The task is to find the strain along [100] under uniaxial stress at which Na4SeSO8 (F222) has a minimum direct gap of 4.85 eV, to within 0.01 eV. Each run uses r2SCAN+D3(BJ) in the unnamed code. Runs can only be done at -3.6, -2.4, -1.2 and 0 %. Nothing in between is available.

We start at 0 % and obtain 4.74 eV. Run 1 was at an end of the available range. The value was too low. The search continues on the one remaining side. Setting −1.2 % gives 4.78 eV.

The linear estimate from the last two runs puts the target near −3.3 %. We run at −3.6 %, the closest setting, and obtain 4.85 eV. This lies within the tolerance, and the search ends.